**Finding the thickness of a film with (10-10) faces at which AlN (wurtzite) reaches a set band gap**

I want the thickness of a film with (10-10) faces that brings the band gap of AlN (wurtzite) to 2.840 eV, within 0.008 eV, and I find it through PBE calculations in CP2K. Before these calculations, I relaxed the crystal structures with PBEsol. In this workflow I am limited to the settings 8.1, 10.8, 13.5 and 16.2 Å.

Starting at 13.5 Å, I get 2.814 eV. Since the result is too low and one point does not show the direction, I add a run at 10.8 Å. It yields 2.763 eV. The last change made things worse, so I switch to 16.2 Å on the opposite side. The result is 2.844 eV. With 2.844 eV at 16.2 Å, the target of 2.840 eV is reached within tolerance after three runs.